### Ni8W (I4/mmm): the strain along [100] under uniaxial stress required for a given density

What strain along [100] under uniaxial stress brings the density of Ni8W (I4/mmm) to 10.58 g/cm³, within 0.01 g/cm³? This was settled by calculations with MEAM, using LAMMPS. Only -2.4, -1.2, 0, +1.2 and +2.4 % are available as settings for these runs.

A value of 10.63 g/cm³ was obtained from the first run, at 0 %. It is known that stretching a crystal usually lowers its density. With the current value too high, the search was therefore moved to +2.4 %, where 10.55 g/cm³ was found. A linear estimate from the last two runs puts the target at about +1.5 %, so the nearest setting available, +1.2 %, was used next. It gave 10.59 g/cm³. The tolerance is met by this value, so the search was concluded.

For reference, the runs are collected in the table below, in order of execution.

| strain (%) | density (g/cm³) |
|---|---|
| 0 | 10.63 |
| 2.4 | 10.55 |
| 1.2 | 10.59 |